## Search for a target density in a set of crystals that contain silicon

The aim is to find, among 12 crystals that contain silicon, a crystal whose density is 4.14 g/cm³ to within 0.20 g/cm³. Candidates are calculated one after another using PET-OMat-S+D3(BJ) in UPET 0.3.1. The candidates and their mean atomic mass, which is already known, are given below.

| candidate | structure | mean atomic mass (u) |
|---|---|---|
| SiO2 | P6_322 | 20.0 |
| SiO2 | I-4m2 | 20.0 |
| CrSi2 | P6_222 | 36.1 |
| SiSe2 | I-42d | 62.0 |
| SiSn | P-6m2 | 73.4 |
| TiSi8SnC10 | R3m | 25.6 |
| ZrSiTe | P4/nmm | 82.3 |
| Si3Sn3N8 | C2 | 39.5 |
| SiGeSn2C2N8 | Pm | 33.9 |
| SiGeSn2O8 | Pmmm | 38.8 |
| Cu2HgSiTe4 | Ama2 | 108.3 |
| SiC | zinc blende | 20.0 |

Among crystals that contain silicon, a higher mean atomic mass has in earlier results mostly gone together with a higher density. The search makes use of this tendency. The search starts with SiO2 (I-4m2), and the result is 1.57 g/cm³. The result is too low, so a crystal with a higher mean atomic mass is taken next: SiSn, with a mean atomic mass of 73.4 u. It gives 4.51 g/cm³. From the last two results, a straight line indicates a mean atomic mass of roughly 66.7 u. SiSe2, whose mean atomic mass of 62.0 u is nearest among those left, gives 4.08 g/cm³. This crystal therefore meets the requirement, and the search concludes after three runs.